# Steering GaP (R-3m) towards a target density through the share of P replaced by N

The question is simple: for which share of P replaced by N does the density of GaP (R-3m) come to 4.25 g/cm³, within a margin of 0.07 g/cm³? Calculations with r2SCAN in VASP 6.6.1 supply the answer. The calculations can only be run at a fixed set of settings, however: 0, 25, 50, 75 and 100 %.

The opening run is made at 50 % and returns 4.90 g/cm³.
This is above the target, but one run alone cannot say in which direction to move. A second run at 100 % gives 5.80 g/cm³.
On a straight line through the last two points, the target falls at about 14 %. The closest setting we can use is 25 %, and it yields 4.46 g/cm³.
The direction was right but the step too short, so the next run goes further, to 0 %, and yields 4.11 g/cm³.
No available setting hits the target. The neighbouring settings 0 % and 25 % bracket 4.25 g/cm³, yet both miss it by more than the tolerance allows. The nearest result comes from 0 %, with 4.11 g/cm³. Interpolating linearly between them puts the target at roughly 10 %.